The task is to find, among 11 crystals of three elements, a crystal whose mean nearest-neighbour distance is 2.52 Å within 0.03 Å. Each candidate is calculated in turn with PBE, using VASP.

Each candidate comes with its mean atomic mass, which is already known:

```json
[
  {"candidate": "Mg2TlCd (F-43m)", "mean atomic mass (u)": 91},
  {"candidate": "NbFeO4 (I-4m2)", "mean atomic mass (u)": 35},
  {"candidate": "MnAuIr2 (Pmm2)", "mean atomic mass (u)": 159},
  {"candidate": "ZrSO (P4/nmm)", "mean atomic mass (u)": 46},
  {"candidate": "Fe2PdPt (P4mm)", "mean atomic mass (u)": 103},
  {"candidate": "MoTeS (F-43m)", "mean atomic mass (u)": 85},
  {"candidate": "GaSbO4 (P3_121)", "mean atomic mass (u)": 43},
  {"candidate": "Hf3Si3N8 (C2)", "mean atomic mass (u)": 52},
  {"candidate": "HgPt2Se3 (P-3m1)", "mean atomic mass (u)": 138},
  {"candidate": "HfTiO4 (P2/c)", "mean atomic mass (u)": 48},
  {"candidate": "Zn2PI (Cm)", "mean atomic mass (u)": 72}
]
```

For crystals of three elements, earlier results link mean atomic mass and mean nearest-neighbour distance: where the mean atomic mass is higher, the mean nearest-neighbour distance is mostly larger. This trend guides the choice.

The calculation for NbFeO4, the first candidate, gives 1.98 Å.

Too low, so we move to a higher mean atomic mass. For Mg2TlCd, with 91 u, the result is 3.17 Å.

From a straight line through the two latest results, the target lies at a mean atomic mass of roughly 60 u. We take Hf3Si3N8, with 52 u, and obtain 1.81 Å.

A straight line through the last two points reaches the target at a mean atomic mass near 72 u. Closest among the rest is Zn2PI, with 72 u, giving 2.54 Å.

That meets the tolerance. The search ends here after four runs.